# The share of Se replaced by S at which Sb4Te3Se3 (C2/m) attains a prescribed formation energy

This section determines, by calculation with PBEsol in VASP 6.6.1, the share of Se replaced by S that gives Sb4Te3Se3 (C2/m) a formation energy of −0.1849 eV/atom to within 0.0010 eV/atom. At settings other than 0, 33.3, 66.7 and 100 %, no runs could be done.

At 100 %, the first calculation yields −0.1655 eV/atom. The first run was made at one end of the available range of settings, and its value was too high. Only settings on one side therefore remain, and the next run, at 66.7 %, gives −0.1718 eV/atom. The change was in the right direction but insufficient, so the setting is moved further to 0 %. This gives −0.1851 eV/atom. Since this value satisfies the tolerance, the search terminates after three runs. The interpolated setting for exactly −0.1849 eV/atom is about 1.0 %.